The question is at which biaxial strain in the (001) plane the mean nearest-neighbour distance of AlIn3As2P2 (Pmm2) reaches 2.572 Å, within 0.003 Å. I answered it with PET-OMat-S calculations in UPET 0.3.1. The runs are limited to -3, -1.5, 0, +1.5 and +3 %.

Starting at -1.5 %, I got 2.533 Å. The current value is too low. The relevant fact here is that stretching a crystal usually moves its atoms apart. Following it, the next setting is +1.5 %. That run gives 2.559 Å. The linear estimate from the last two runs is about +3.0 %. I used +3 %, the closest setting, and got 2.572 Å. That result meets the target within the tolerance. No further runs are needed.